Search for the share of Sb replaced by P that brings the lattice parameter a of Al4SbAs3 (Pmm2) to 4.0261 Å, within 0.0060 Å. The values are calculated with PET-MAD-S 1.6 in UPET. Runs can be made only at 0, 33.3, 66.7 and 100 %. Settings in between cannot be run.

The first run is at 100 %. It gives 3.9808 Å. The first run used a setting at one end of the range. Its result was too low. Only settings on one side remain. The next run uses 66.7 % and gives 4.0239 Å. The tolerance is met. The search stops here.